### Finding the pressure that gives Al2GaInN4 (P-6m2) a chosen volume per atom

Using r2SCAN in the unnamed code, I searched for the pressure at which Al2GaInN4 (P-6m2) has a volume per atom of 11.45 Å³, with a tolerance of 0.02 Å³. In practice, runs were possible at the following settings and no others: 0, 2, 4, 6 and 8 GPa.

Starting at 0 GPa gives a value of 11.57 Å³. It is known that pressure lowers the volume per atom. As the result up to this point was too high, this pointed towards 4 GPa, which gave 11.32 Å³. A linear estimate based on the last two runs gives about 1.9 GPa. The nearest available setting is 2 GPa, and there the result is 11.44 Å³. This lies close enough to the target of 11.45 Å³, and the search was therefore stopped after three runs.